**Search for a target ionisation energy among films with (001) faces**

Among 8 films with (001) faces, one with an ionisation energy of 3.891 eV, to within 0.090 eV, is sought. Each candidate is calculated in turn with PBE in VASP 6.6.1. Before these calculations, all structures had been relaxed with PBEsol. Below is the band gap of each candidate, taken from earlier calculations.

```
candidate       crystal structure                    film  band gap (eV)
LaNbO4(001)                I4_1/a                  11.5 Å           3.91
HfTiO4(001)                  P2/c                   5.0 Å           2.85
PtP2(001)                    Pa-3                   5.7 Å           0.52
SnTe(001)               rock salt                  12.6 Å           0.38
ScTaO4(001)                  C2/m                  19.5 Å           3.45
SnF2(001)                P4_12_12                  10.3 Å           2.91
SiGe(001)                    C2/c        13.9 Å, H-capped           0.98
Hf3Si2O10(001)                  –  8 Å, Si at the surface           3.43
```

For films with (001) faces, earlier results link the band gap to the ionisation energy: where the band gap is larger, the ionisation energy is mostly higher. The choice of candidates follows this. SnF2(001) comes first and gives an ionisation energy of 5.409 eV. The target lies below this value, so SiGe(001), at a smaller band gap of 0.98 eV, is calculated next: 4.723 eV. This is too high, so a crystal with a smaller band gap is next: SnTe(001), at 0.38 eV. It gives 3.938 eV. The search ends with this crystal, which meets the target of 3.891 eV after three runs.